The question is which of 17 crystals that contain gallium has a shear modulus within 2.00 GPa of 28.11 GPa. CHGNet 0.3.0 calculations in the chgnet package are done for one candidate at a time. The table below lists the volume per atom of each candidate, taken from earlier calculations.

\begin{tabular}{lrr}
\hline
candidate & structure & volume per atom (Å³) \\
\hline
Ca2VGaO6 & P2\_1/c & 11.226 \\
MnGaCo2 & Heusler & 11.701 \\
Ga4Sb3As & P-43m & 28.270 \\
GaInAs2 & P3m1 & 26.639 \\
GaSb & zinc blende & 30.006 \\
GaAs & rock salt & 20.060 \\
Ga2O3 & R-3 & 10.602 \\
Ga2SbAs & P-4m2 & 26.713 \\
GaAs & wurtzite & 23.967 \\
GaCuW2O8 & P2 & 11.289 \\
GaIn3N4 & R3m & 14.995 \\
GaInN2 & Pmn2\_1 & 13.681 \\
GaInCu2W4O16 & C2 & 11.825 \\
GaP & R-3m & 20.996 \\
GaN & wurtzite & 11.674 \\
Ga2O3 & R-3c & 10.031 \\
VGaO4 & Cmmm & 10.265 \\
\hline
\end{tabular}

The choice was guided by earlier results for crystals that contain gallium, in which a larger volume per atom mostly comes with a lower shear modulus.

1. The first calculation is for GaAs (rock salt) and gives 9.27 GPa.
2. The value is under the target. Next is GaIn3N4, whose volume per atom is smaller, at 14.995 Å³. The result is 27.17 GPa.

With this result the search is complete: this crystal is the one required.